Tuning the lattice parameter a of Ga2CdS4 (I-4) by pressure

This brief looks for the pressure at which Ga2CdS4 (I-4) has a lattice parameter a of 5.21 Å, to within 0.01 Å. The calculations use LDA and are run with Quantum ESPRESSO. For reference, the available settings are 0, 1.5, 3 and 6 GPa, and no others.

Starting at 0 GPa, the calculation gives 5.42 Å. A value that is too high calls for a change of setting, and pressure usually shortens the lattice parameters. The next choice is 3 GPa, with a result of 5.31 Å.

From the last two runs, a linear estimate gives roughly 5.7 GPa. The next run is at 6 GPa, the nearest available setting, with a result of 5.21 Å. The result meets the target within the tolerance, which ends the search after three runs.

All runs described so far appear in the following table, in the order they were carried out.

| pressure (GPa) | a (Å) |
|---|---|
| 0 | 5.42 |
| 3 | 5.31 |
| 6 | 5.21 |